To find the biaxial strain in the (001) plane that gives CuBiTeO (P4/nmm) a density of 8.530 g/cm³ (within 0.008 g/cm³), we ran a series of PBE calculations in VASP. For this question, the choice is limited to -1, -0.5, 0, +0.5 and +1 %, since those are the only settings at which runs are possible.

The first run, at 0 %, gives 8.611 g/cm³. At this point the result is too high. It is known that stretching a crystal usually lowers its density. Following that, the next run uses +0.5 %, and the value there is 8.572 g/cm³. A straight line through the last two runs reaches the target at about +1.04 %. The nearest available setting is +1 %, which gives 8.534 g/cm³. That result is close enough to the target, and the search ends.